Here the question is which of 12 films that contain selenium gives an ionisation energy of 6.0 eV. A deviation of 0.1 eV is allowed. The ionisation energy is calculated candidate by candidate, using LDA in PySCF 2.15.1. The geometries were not relaxed in this step. They had been relaxed with r2SCAN before.

The table below shows the band gap for each candidate. These values come from earlier calculations.

```
candidate,crystal structure,film,band gap (eV)
Pb2SeS(100),P4/nmm,6.4 Å,0.656
PtSnSe(001),P2_13,6.4 Å,0.707
PdTeSe(11-20),P3m1,3.9 Å,0.545
Cd2TeSe(11-20),P3m1,4.4 Å,2.173
HgSe(110),zinc blende,8.7 Å,0.596
SnPb2Se3(100),I4/mmm,8.6 Å,0.794
CdSe(110),zinc blende,11.0 Å,1.103
Ag3PSe4(100),Pmn2_1,11.8 Å,0.726
Cd3SeS2(110),Cmc2_1,18.8 Å,1.113
Cd2SeS(100),P4/nmm,8.0 Å,0.625
Ge2TeSe(010),Cm,6.1 Å,0.821
Pb7SeS6(110),C2/m,8.3 Å,1.072
```

For films that contain selenium, earlier results link two properties. When the band gap is larger, the ionisation energy is mostly higher. The search follows this trend.

Start with Cd2SeS(100). The calculation gives 5.6 eV. The result is below the target. A crystal with a larger band gap is needed. Pb7SeS6(110) has a band gap of 1.072 eV, and it gives 5.0 eV. The result for Pb7SeS6(110) moved away from the target. This goes against the rule of thumb. So the band gap is not all that counts. The search goes on. Since the result is too low, Cd2TeSe(11-20) is chosen next for its larger band gap (2.173 eV). Its calculation yields 5.9 eV. The search ends with Cd2TeSe(11-20). Its value of 5.9 eV meets the target.